Which pressure gives PbS (rock salt) the wanted mean nearest-neighbour distance

This section looks for the pressure at which the mean nearest-neighbour distance of PbS (rock salt) is 2.9304 Å, within 0.0040 Å. All runs use r2SCAN in GPAW 26.7.0. Calculations can be carried out only at the following settings: 0, 1.5, 3 and 4.5 GPa.

The search starts at 0 GPa, which gives 2.9837 Å.

Physically, pressure usually brings the atoms closer together. The value so far being too high, the next run uses 1.5 GPa and produces 2.9595 Å.

Drawing a straight line through the last two results points to about 3.3 GPa. At 3 GPa, the nearest setting available, the result is 2.9377 Å.

The last step went the right way but not far enough, so the next run is at 4.5 GPa, further on. It gives 2.9178 Å.

The search ends without a match. Settings 3 GPa and 4.5 GPa are neighbours, and their results bracket the target of 2.9304 Å, yet both fall outside the tolerance. Of the two, 3 GPa comes closest at 2.9377 Å. Linear interpolation places the target at about 3.6 GPa.